## A crystal with a target surface energy from a set of films with (11-20) faces that contain bismuth

Among 12 films with (11-20) faces that contain bismuth, we search for one with a surface energy of 0.71 J/m², within 0.03 J/m². Candidates are calculated one at a time with PBEsol in VASP. The mean nearest-neighbour distance of each candidate is known from earlier calculations:

| candidate | crystal structure | film | mean nearest-neighbour distance (Å) |
|---|---|---|---|
| Mg4GaBi(11-20) | R-3m | 4.7 Å | 2.7034 |
| GaInBiSb(11-20) | R3m | 9.1 Å | 2.7310 |
| AuSnBi(11-20) | P3m1 | 6.3 Å | 2.8056 |
| Al3GaBiAs3(11-20) | R3m | 10.3 Å | 2.4833 |
| In5BiSb4(11-20) | R3m | 4.6 Å | 2.7979 |
| AlBiO3(11-20) | R3c | 10.7 Å | 1.9442 |
| Bi4Te3(11-20) | R-3m | 4.4 Å | 2.9288 |
| PdPtBiSb(11-20) | P3m1 | 8.4 Å | 2.6638 |
| Li2NbBiO6(11-20) | R-3 | 7.8 Å | 1.9381 |
| NiBi(11-20) | NiAs type | 4.1 Å | 2.5531 |
| BiSb(11-20) | R3m | 4.4 Å | 2.9659 |
| MgTiNi2Bi2(11-20) | R3m | 6.4 Å | 2.5161 |

In films with (11-20) faces that contain bismuth, earlier results link a larger mean nearest-neighbour distance mostly to a lower surface energy. This trend guides which candidate comes next.

1. Mg4GaBi(11-20) comes first and gives 0.59 J/m².
2. Too low, so we move to a smaller mean nearest-neighbour distance: NiBi(11-20), with 2.5531 Å, gives 0.71 J/m².

This crystal satisfies the target within tolerance and is the one sought.